Control of density in TiGa5Co (P4/mmm) by strain along [001] under uniaxial stress

For TiGa5Co (P4/mmm), the strain along [001] under uniaxial stress is varied until the calculated density equals 6.889 g/cm³ within 0.005 g/cm³. All runs use PBE in GPAW. Only the following settings can be evaluated: -2, -1, 0, +1 and +2 %.

The search begins at 0 %, which gives 6.945 g/cm³. At this stage the result is too high. It is known that stretching a crystal usually lowers its density. The search therefore moves to +1 %, where the value is 6.919 g/cm³.

From a straight line through the previous two points, the target should be reached at roughly +2.2 %. The next run, at +2 %, gives 6.892 g/cm³. This is within the tolerance of the target, and the search ends.

The following table records all runs described above, in chronological order.

```
strain (%)  density (g/cm³)
0                     6.945
1                     6.919
2                     6.892
```